Calculations with r2SCAN+D3(BJ) in the unnamed plane-wave code serve to find the pressure that brings the effective hole mass of H4C8N (P-1) to 1.672 mₑ, to within 0.060 mₑ. Calculations are available only at 0, 2, 3 and 4 GPa, so the answer must be chosen from these settings.

The first run, at 2 GPa, gives 2.037 mₑ. With the value above the target and no slope available from one run, a second run is made at 0 GPa, giving 3.014 mₑ.

A linear estimate places the target at about 2.7 GPa. At 3 GPa, the nearest available setting, the result is 1.837 mₑ. The change was in the right direction yet fell short, and 4 GPa is tried next, with 1.688 mₑ as the result. This agrees with the target of 1.672 mₑ within the tolerance, so the search ends after four runs.